**Computational search for a given Fermi velocity in crystals of space group F-43m that contain platinum**

The search concerns which of 11 crystals of space group F-43m that contain platinum has a Fermi velocity of 4.72 ×10⁵ m/s to within 0.30 ×10⁵ m/s. Candidates are evaluated one by one using PBEsol in GPAW. Values of the volume per atom from earlier calculations are given below for all candidates.

\begin{tabular}{lr}
\hline
candidate & volume per atom (Å³) \\
\hline
ZnPt2Sn & 16.260 \\
Mn2PtMo & 13.700 \\
AlCuPtRh & 13.781 \\
MnAgPtSn & 16.602 \\
Li2CdPt & 15.563 \\
LiGaInPt & 15.829 \\
LiMgPtSn & 16.534 \\
LiInPtSn & 17.787 \\
LiTiFePt & 12.880 \\
GaInAgPt & 17.247 \\
Mn2PdPt & 14.319 \\
\hline
\end{tabular}

The choice of candidates is guided by earlier results for crystals of space group F-43m that contain platinum, in which those with a larger volume per atom mostly show a higher Fermi velocity.

The search begins with LiGaInPt, for which a Fermi velocity of 10.87 ×10⁵ m/s is calculated.

Since this result is too high, a crystal with a smaller volume per atom is selected next: LiTiFePt, with 12.880 Å³, which gives 2.44 ×10⁵ m/s.

Taking a straight line through the preceding two results, a volume per atom near 13.678 Å³ is predicted. Among the remaining crystals, Mn2PtMo (13.700 Å³) is nearest and yields 2.46 ×10⁵ m/s.

A larger volume per atom is sought next because the value is too low, and Mn2PdPt, with a volume per atom of 14.319 Å³, gives 2.91 ×10⁵ m/s.

The value falls short of the target, so a candidate with a larger volume per atom is chosen. For Li2CdPt (15.563 Å³), 7.92 ×10⁵ m/s is obtained.

The wanted crystal could not be located among the candidates examined. It is inferred from the results and the governing rule that its volume per atom lies between 14.319 Å³ and 15.563 Å³, a range in which no untried candidate is found. Across the five runs performed, the closest value, 2.91 ×10⁵ m/s, was computed for Mn2PdPt.